The task is to find the share of Se replaced by S at which Bi2Se3 (R-3m) has a lattice parameter a of 6.954 Å, within 0.010 Å. Each trial is a PBE+D3(BJ) calculation in the unnamed code. We are restricted to the settings 0, 16.7, 50, 83.3 and 100 %, since runs are possible at these and at no others.

A first calculation at 83.3 % yields 6.985 Å.

The value is above the target. One run alone does not show the direction to move in, so we try 100 % next and obtain 6.953 Å. This lies within the tolerance, so we are finished after two runs.